To find a Fermi velocity of 1.760 ×10⁵ m/s, within 0.100 ×10⁵ m/s, among 8 crystals that contain nickel, we calculate the Fermi velocity of single candidates in turn, with PBEsol in Quantum ESPRESSO. Earlier calculations have already provided the mean nearest-neighbour distance for all candidates. They are collected in the following table.

```
candidate  structure  mean nearest-neighbour distance (Å)
InNi         WC type                                 2.63
CoNiRu2         P2/m                                 2.49
CoNi            Pmmn                                 2.44
NiCu3          P-6m2                                 2.49
CoNiO2        P4/mmm                                 2.05
Al2NiAg          R3m                                 2.56
NiCuSn2        P-3m1                                 2.56
NiPt            R-3m                                 2.60
```

We let earlier results for crystals that contain nickel guide the choice. In those, a larger mean nearest-neighbour distance mostly came with a higher Fermi velocity. Our first candidate, CoNiRu2, has a Fermi velocity of 2.322 ×10⁵ m/s. The value lies above the target. Moving to a smaller mean nearest-neighbour distance, we calculate CoNi, whose mean nearest-neighbour distance is 2.44 Å, and get 2.863 ×10⁵ m/s. For CoNi, the result went the wrong way despite the rule of thumb. Clearly the mean nearest-neighbour distance does not decide everything, and the search goes on. Since we are above the target, we choose a crystal with a smaller mean nearest-neighbour distance. CoNiO2, at 2.05 Å, gives 1.805 ×10⁵ m/s. This crystal meets the requirement, which completes the search.